## Determination of the biaxial strain in the (001) plane at which NaAgSe (P4/nmm) attains a prescribed mean nearest-neighbour distance

For NaAgSe (P4/nmm), the biaxial strain in the (001) plane is sought at which the mean nearest-neighbour distance equals 2.7855 Å within a tolerance of 0.0005 Å. The calculations are done with LDA in VASP 6.6.1. The settings for which runs can be made are limited to -1.5, -0.75, 0, +0.75 and +1.5 %. Values between or beyond these cannot be calculated.

The first run, at +1.5 %, gives 2.7806 Å. The first run, at the extreme setting, gave a value that was too low, which leaves only one direction open. The run at 0 % comes next and yields 2.7853 Å. The result agrees with the target of 2.7855 Å within the tolerance, so the search is complete after two runs.